We want to find the uniaxial strain along y at which MoSi2 (I4/mmm) has a volume per atom of 13.47 Å³, give or take 0.03 Å³. The runs use PBE in the unnamed code. The settings available for a run are -1.34, -1.24, 0 and +1.23 %, and nothing in between.

Running at 0 % first, we obtain 13.58 Å³. We know that stretching a crystal usually gives it more volume. With the current value too high, the workflow steps to -1.34 % and obtains 13.40 Å³. Going by a straight line through the two latest results, the target should be at roughly -0.82 %. So we take -1.24 %, the nearest available, and obtain 13.41 Å³. The search ends without a match. The target 13.47 Å³ lies between the results for -1.24 % and 0 %, which are neighbouring settings, but neither result is within the tolerance. The closest is -1.24 %, with 13.41 Å³. A straight line between the two results reaches the target at about -0.80 %.